Crystals that contain vanadium with a chosen mean nearest-neighbour distance

This entry searches 15 crystals that contain vanadium for one with a mean nearest-neighbour distance of 1.929 Å, within 0.020 Å. Each candidate is calculated in turn with PBE in VASP.

Each candidate's mean atomic mass is already available, as listed here.

```json
[
  {"candidate": "VNiSi (half-Heusler)", "mean atomic mass (u)": 46},
  {"candidate": "V2O3 (R-3c)", "mean atomic mass (u)": 30},
  {"candidate": "HfVC (P3m1)", "mean atomic mass (u)": 80},
  {"candidate": "V2PN (R-3m)", "mean atomic mass (u)": 37},
  {"candidate": "V3Bi3N8 (Pm)", "mean atomic mass (u)": 64},
  {"candidate": "VWPC (R3m)", "mean atomic mass (u)": 69},
  {"candidate": "TiVCN (P4/mmm)", "mean atomic mass (u)": 31},
  {"candidate": "V6AlSiC4 (P-6m2)", "mean atomic mass (u)": 34},
  {"candidate": "VPO4 (Cmcm)", "mean atomic mass (u)": 24},
  {"candidate": "Li2V3MnO8 (P6_3mc)", "mean atomic mass (u)": 25},
  {"candidate": "CsYV2O6 (P4/mmm)", "mean atomic mass (u)": 42},
  {"candidate": "Sc2V2SiGe (P4mm)", "mean atomic mass (u)": 49},
  {"candidate": "V6AlIn (Pm-3)", "mean atomic mass (u)": 56},
  {"candidate": "SrVO3 (cubic perovskite)", "mean atomic mass (u)": 37},
  {"candidate": "TaNb2VO10 (P1)", "mean atomic mass (u)": 41}
]
```

For crystals that contain vanadium, earlier results point to a simple pattern: the mean atomic mass and the mean nearest-neighbour distance tend to rise together. A higher mean atomic mass mostly means a larger mean nearest-neighbour distance, and the choice follows from that.

Starting with HfVC, the calculation gives 2.132 Å. That is too high, so the next candidate has a lower mean atomic mass: V3Bi3N8, with 64 u. It gives 1.920 Å. That matches 1.929 Å within the tolerance, so this crystal is the one sought, found after two runs.